Finding the biaxial strain in the (0001) plane at which TaNbAg2O6 (R3) reaches a target strain normal to the plane

In this protocol the biaxial strain in the (0001) plane is varied until the strain normal to the plane of TaNbAg2O6 (R3), calculated with rev-vdW-DF2 in CP2K, matches 2.13 % within 0.20 %. Only the settings -2, -1, +1 and +2 % are admissible in the runs, which means that the search proceeds over these values alone.

At +2 %, the starting point of the search, the result is -1.93 %. As the current result is too low and a crystal that is stretched in a plane usually gets thinner across it, the search continues on the side this indicates, with -1 %. That run gives 1.02 %. A linear estimate based on the two latest runs puts the target near -2.1 %. Running at -2 %, the nearest available setting, we obtain 2.07 %. Since this falls inside the tolerance, the search ends, after three runs in total.